Tuning the strain normal to the plane of Sr2HfTiO6 (Fm-3m) by biaxial strain in the (001) plane

The aim is to find the biaxial strain in the (001) plane at which the strain normal to the plane of Sr2HfTiO6 (Fm-3m) reaches 0.5 %, within 0.1 %. This is determined from PET-OMAD-S calculations in UPET 0.3.1. No runs can be made at settings other than -2, -1, +1 and +2 %.

The first run, at -2 %, gives 1.1 %. So far the result is too high. It is known that a crystal that is stretched in a plane usually gets thinner across it. This points to +1 % as the next setting, and it gives -0.5 %. A linear estimate based on the last two runs gives roughly -0.9 %. The next run uses -1 %, nearest to that, and yields 0.5 %. This is within the tolerance, and the search ends here.

The table lists the runs above in the sequence in which they were made.

<table>
<tr><th>strain (%)</th><th>normal strain (%)</th></tr>
<tr><td>-2</td><td>1.1</td></tr>
<tr><td>1</td><td>-0.5</td></tr>
<tr><td>-1</td><td>0.5</td></tr>
</table>